### Screening crystals of four elements for a chosen elastic constant C11

I look among 11 crystals of four elements for one with an elastic constant C11 of 123 GPa, to within 10 GPa. Each candidate is calculated in turn with r2SCAN in VASP.

I collect the mean nearest-neighbour distance of each candidate from earlier calculations in the table below.

| candidate | structure | mean nearest-neighbour distance (Å) |
|---|---|---|
| ZrTaCN | P4/mmm | 2.25 |
| LaNbSi2O8 | I-4m2 | 1.74 |
| In3AuSb2Te2 | P-4m2 | 2.80 |
| Ba2TiMoO6 | Fm-3m | 2.17 |
| Hf2SiGeO8 | I-4m2 | 1.75 |
| NaLaAsI | P4/mmm | 3.07 |
| BaSrNb2O6 | Fm-3m | 2.20 |
| AlGaInAs3 | P3m1 | 2.48 |
| Ba2AlOsSe6 | Fm-3m | 2.71 |
| AlGaInN3 | P6_3mc | 1.94 |
| Ca6SiGeN2 | Fm-3m | 2.60 |

My choice follows earlier results for crystals of four elements, in which a larger mean nearest-neighbour distance mostly came with a lower elastic constant C11.

For Ba2TiMoO6, the first candidate, the elastic constant C11 is 325 GPa. The result is too high. Next is Ba2AlOsSe6, with a mean nearest-neighbour distance of 2.71 Å, which is larger. It gives 99 GPa. A straight line through the last two results puts the target at a mean nearest-neighbour distance of about 2.65 Å. Of the candidates left, Ca6SiGeN2 is nearest (2.60 Å), and it gives 110 GPa. The linear estimate from the last two results is a mean nearest-neighbour distance of roughly 2.47 Å. The closest remaining candidate is AlGaInAs3, at 2.48 Å. Result: 124 GPa. This is the crystal I was looking for, and the search ends after four runs.